Among 10 crystals of space group P4/mmm that contain bismuth, I looked for a density of 8.814 g/cm³ to within 0.100 g/cm³, calculating one candidate at a time with SevenNet-0 in SevenNet.

Each candidate's mean atomic mass was available before the search:

```
candidate	mean atomic mass (u)
LuAl2BiO6	53
YPb2BiO6	81
LiGe2BiO6	46
LaPb2BiO6	86
LiBi	108
BaPd2Bi2	154
TaPb2BiO6	90
Ca2TaBiO6	57
Sr2NbBiO6	57
Ca2NbBiO6	48
```

In earlier results for crystals of space group P4/mmm that contain bismuth, a higher mean atomic mass is mostly paired with a higher density. I used that pattern to decide which candidate to try.

1. The search opens with Sr2NbBiO6, whose density turns out to be 6.098 g/cm³.
2. Falling short of the target, I turned to a crystal with a higher mean atomic mass, LiBi at 108 u. It gives 7.498 g/cm³.
3. Since the value is too low, I chose BaPd2Bi2, with a mean atomic mass of 154 u, which is higher. The result is 8.849 g/cm³.

That value is what I was looking for, so the search ends with this crystal.